## Target mean nearest-neighbour distance for Fe3RuSi4 (R3): search over biaxial strain in the (0001) plane

The question for Fe3RuSi4 (R3) is which biaxial strain in the (0001) plane gives a mean nearest-neighbour distance of 2.2989 Å within 0.0003 Å. Runs with PBEsol in GPAW 26.7.0 settle it. Calculations can be done at -1, -0.5, 0, +0.5 and +1 % only, which sets the resolution of the answer.

Starting from +0.5 %, the calculation returns 2.2980 Å. Setting +1 % is tried next and gives 2.2996 Å. The choice follows from the last result being too low, since stretching a crystal usually moves its atoms apart. No setting meets the tolerance. The target of 2.2989 Å lies between the results for +0.5 % and +1 %, which are neighbouring settings, but neither is close enough. The nearer one is +1 %, with 2.2996 Å. A straight line between the two results reaches the target at about +0.78 %.